I am looking for a crystal among 8 crystals that contain silicon whose density is 4.59 g/cm³, within 0.20 g/cm³. Each candidate is calculated in turn with LDA in SIESTA. The candidates and their known mean atomic masses are:

```
candidate             mean atomic mass (u)
VRuSi (half-Heusler)                    60
SiGe3O8 (P3m1)                          31
W2Si (P-31m)                           132
Si2GeC (R3m)                            35
SiO2 (Fd-3m)                            20
HfTiSi3Ge (C2)                          64
TiCoSiGe (Pmn2_1)                       52
Mg2Si (antifluorite)                    26
```

For crystals that contain silicon, earlier results suggest that a higher mean atomic mass mostly goes with a higher density, and the choice of candidates follows this.

I start with TiCoSiGe, which gives 6.63 g/cm³.

Since the value is too high, a lower mean atomic mass is needed. SiGe3O8 has 31 u and gives 2.60 g/cm³.

A straight line through the last two results puts the target at a mean atomic mass of about 41 u. Of those left, Si2GeC comes nearest (35 u). It gives 3.99 g/cm³.

Summary after three runs: the search found no crystal. With 4.59 g/cm³ as the target, the search rule and the results in hand place the wanted mean atomic mass between 35 u and 52 u, and no remaining candidate has a value there. The closest result was 3.99 g/cm³, for Si2GeC.